# Finding the right biaxial strain in the (0001) plane for a chosen band gap in MgZnO2 (R3m)

At which biaxial strain in the (0001) plane does the band gap of MgZnO2 (R3m) reach 3.801 eV, within 0.003 eV? Calculations with GLLB-SC in GPAW 26.7.0 can answer this. The structures themselves were not relaxed here. That was done before, with PBE. Runs were possible at a fixed set of settings only. These were -1.6, -0.8, 0, +0.8 and +1.6 %.

The first run is at +0.8 %. It gives 3.747 eV.

This falls short of the target. A single run cannot show the trend, so we test 0 %. It gives 3.775 eV.

Fitting a straight line to the last two runs gives about -0.74 %. So the next run is at -0.8 %. It gives 3.793 eV.

The value moved toward the target but stopped short. The next run, at -1.6 %, gives 3.801 eV.

The target is reached, and the search ends after four runs.